# Matching a wanted minimum direct gap within sheets that contain tellurium

Candidates: 9 sheets that contain tellurium. Target minimum direct gap: 0.45 eV, within 0.03 eV. Method: rev-vdW-DF2 in Quantum ESPRESSO 7.5, one candidate at a time.

Earlier calculations supply the mean nearest-neighbour distance for each candidate. The table below gives them.

| candidate | form | mean nearest-neighbour distance (Å) |
|---|---|---|
| GaBi2SbTe6 | single layer | 2.928 |
| SnSb2Te4 | 2 layers | 3.078 |
| InSiTe3 | 3 layers | 2.592 |
| WTe2 | turned 180°, Te over Te | 2.741 |
| Ga5InTe6 | 2 layers | 2.600 |
| GeSb2Te4 | 2 layers | 2.977 |
| Sc2Te2Se | 2 layers | 2.828 |
| Bi3SbTe4S2 | 2 layers | 2.947 |
| AlTe | 2 layers | 2.617 |

For sheets that contain tellurium, mean nearest-neighbour distance and minimum direct gap tend to move in opposite directions. Earlier results show a larger mean nearest-neighbour distance mostly paired with a smaller minimum direct gap. This steers the choice.

The first candidate is SnSb2Te4. Its minimum direct gap comes out at 0.36 eV. The value lies below the target. A candidate with a smaller mean nearest-neighbour distance is needed. GeSb2Te4, at 2.977 Å, gives 0.43 eV. The result matches 0.45 eV. This crystal is the answer.